Question: at which strain along [110] under uniaxial stress does the density of AlAs (zinc blende) reach 3.681 g/cm³, within 0.005 g/cm³? Calculations with PBEsol in VASP answer it. The set of possible settings is fixed. It consists of -3, -1.5, 0, +1.5 and +3 %.

The search begins at 0 %, with a result of 3.691 g/cm³. Because stretching a crystal usually lowers its density and the current value is too high, the next setting to try is +1.5 %. This yields 3.666 g/cm³. The target of 3.681 g/cm³ sits between two neighbouring settings, 0 % and +1.5 %. Neither result is within the tolerance. The best available choice is 0 %, which gives 3.691 g/cm³. A linear estimate places the target at about +0.6 %.